Which strain along [001] under uniaxial stress gives KAuO2 (Cmcm) the wanted minimum direct gap

I looked for the strain along [001] under uniaxial stress that brings the minimum direct gap of KAuO2 (Cmcm) to 1.738 eV, within 0.010 eV, using PBE+D3 in CP2K and trying one setting after another. Before these calculations, the structures were relaxed with PBE. I should add that I can only run the calculations at -2, -1, 0, +1 and +2 % and at nothing in between.

At -2 %, the first calculation came out at 1.944 eV. Since the starting run sat at the extreme end of the range and its result was already too high, the search could only move the other way. I tried -1 % next and got 1.893 eV. From a linear estimate based on the last two runs, the target should lie near +2.0 %, so I went to the nearest available setting, +2 %, and got 1.666 eV. On a straight line through the previous two points the target falls at about +1.0 %. Taking the nearest setting, +1 %, gave 1.744 eV. Since this lies within the tolerance, the search was complete after four runs.